Which of 11 crystals of space group R-3m that contain silicon has a density of 6.3 g/cm³, within 0.1 g/cm³? The candidates were calculated one at a time with PET-OMat-S in UPET to answer this. The following table gives the known mean atomic mass of each candidate.

```
candidate   mean atomic mass (u)
Co2Ni3Si10                    38
NbVSi2                        50
Ti2NiRuSi2                    52
V2Si3CN4                      25
Al8Si5B                       26
NiRu3Si8                      49
ZnSiN2                        30
FeCuSi4                       39
Zr3Si3N8                      34
IrRuSi4                       68
CoRuSi4                       45
```

The choice of candidates was guided by a trend seen earlier for crystals of space group R-3m that contain silicon: where the mean atomic mass is higher, the density is mostly higher as well.

The first calculation, for FeCuSi4, gives a density of 4.7 g/cm³. The value is too low, which points to a crystal with a higher mean atomic mass, and Ti2NiRuSi2, whose mean atomic mass is 52 u, yields 5.6 g/cm³. Since the result lies below the target, the next candidate has a higher mean atomic mass. It is IrRuSi4, at 68 u, and it gives 7.2 g/cm³. Taken together, the results so far and the rule guiding the search place the sought crystal at a mean atomic mass between 52 u and 68 u. None of the untried candidates falls in that interval, so the search ends here without a match. The nearest result was that of Ti2NiRuSi2, at 5.6 g/cm³.